At which biaxial strain in its plane does the mean nearest-neighbour distance of Hf3TiS8 (single layer) reach 2.464 Å? A deviation of 0.001 Å is allowed. The runs use PBEsol in the unnamed code. The settings at which a calculation may be performed are restricted to -2, -1, 0, +1 and +2 %.

The first result is 2.479 Å. It comes from the run at 0 %. So far the result was too high. It is known that stretching a crystal usually moves its atoms apart. That pointed to -2 % as the next setting. The run gave 2.465 Å. This is within the tolerance. The search ends here.